Tuning the mean nearest-neighbour distance of NiCu (P3m1) by pressure

Calculations with MEAM in LAMMPS 22 Jul 2025 are used to determine the pressure at which NiCu (P3m1) has a mean nearest-neighbour distance of 2.499 Å, within 0.002 Å. Runs can be carried out at 0, 2, 4 and 8 GPa, and at no other settings.

The first run, at 0 GPa, gives 2.509 Å.

Given that pressure usually brings the atoms closer together, and that the present value is too high, the setting 4 GPa follows. Its result is 2.491 Å.

Drawing a straight line through the two most recent results puts the target near 2.2 GPa. The closest setting that can be used, 2 GPa, yields 2.500 Å.

Since the target of 2.499 Å is met within the tolerance, the search stops here.